### Matching a set formation energy within a group of crystals of four elements

Which of 10 crystals of four elements has a formation energy of −0.6794 eV/atom, within 0.1000 eV/atom? The formation energy is calculated for one candidate at a time, with PBE in Quantum ESPRESSO 7.5.

Earlier calculations give the mean nearest-neighbour distance of each candidate. The table below lists them.

```
candidate    structure  mean nearest-neighbour distance (Å)
AlGa3Sb2As2       P3m1                               2.5447
NaLiTa2O6         Cmmm                               2.0857
Na2LiOs2O6         R-3                               2.0704
Y2GaInN4         P-42m                               2.1111
HfWCN             P3m1                               2.2231
ScAlInN3          Imm2                               2.1404
ZrTiNb2O8        I-42m                               1.9674
VGaCu4Se8           C2                               2.3509
Cu4SiCO6            C2                               1.6064
BaHfCCl            R3m                               2.5485
```

Among crystals of four elements, a larger mean nearest-neighbour distance mostly goes with a higher formation energy, according to earlier results. The search made use of this.

The first calculation, for ZrTiNb2O8, gives −2.7684 eV/atom. This lies below the target. A larger mean nearest-neighbour distance is needed. AlGa3Sb2As2 has 2.5447 Å and gives −0.2357 eV/atom. By a linear estimate, the target lies at a mean nearest-neighbour distance of about 2.4436 Å. The nearest candidate left is VGaCu4Se8 (2.3509 Å). It gives −0.2336 eV/atom. The result for VGaCu4Se8 goes against the rule of thumb. It lies further from the target. Factors other than the mean nearest-neighbour distance matter as well. The search goes on. Since the value is too high, the next candidate should have a smaller mean nearest-neighbour distance. We choose HfWCN (2.2231 Å), which gives −0.5990 eV/atom. This is the crystal that was looked for. No further crystals were checked.